# Selection among crystals of space group Pmm2 that contain platinum by net spin moment per atom

The target is a net spin moment per atom of 0.891 μB, within 0.020 μB. The candidates are 9 crystals of space group Pmm2 that contain platinum. One candidate at a time is calculated with PBE in Quantum ESPRESSO. The density of states near the Fermi level of every candidate is known from earlier calculations. It is listed below.

```
candidate    DOS within 0.2 eV of the Fermi level (states/eV per atom)
MnCoPd3Pt3                                                         1.2
CoNiPt2                                                            1.2
Ni2PdPt                                                            1.8
FeNi6Pt                                                            1.3
MnCoPdPt                                                           0.8
Co2Ni2PdPt3                                                        1.4
Fe2Co2Ni3Pt                                                        0.7
Fe2Ni3Pd2Pt                                                        0.8
Fe2Ni2PdPt3                                                        0.8
```

For crystals of space group Pmm2 that contain platinum, the density of states near the Fermi level and the net spin moment per atom tend to move in opposite directions. A higher density of states near the Fermi level usually means a smaller net spin moment per atom. The search uses this pattern. The search starts with Ni2PdPt. The result is 0.577 μB. The value is too low. The search moves to a lower density of states near the Fermi level. For Co2Ni2PdPt3, with 1.4 states/eV per atom, the result is 0.883 μB. This is the crystal sought. The search stops after two runs.